This search looks for the biaxial strain in the (100) plane that brings the density of ZrPdS4 (P2/m) to 4.362 g/cm³, with a tolerance of 0.007 g/cm³, using rVV10 calculations run in the unnamed plane-wave code. The available settings for this search are -1.2, 0, +1.2 and +2.4 %, so the answer has to be taken from these alone.

The first run, at 0 %, gives 4.308 g/cm³. With the value too low, the choice of the next setting follows from the fact that stretching a crystal usually lowers its density. Accordingly, -1.2 % is tried next, and it yields 4.365 g/cm³. This is within the tolerance of the target, so the search ends here.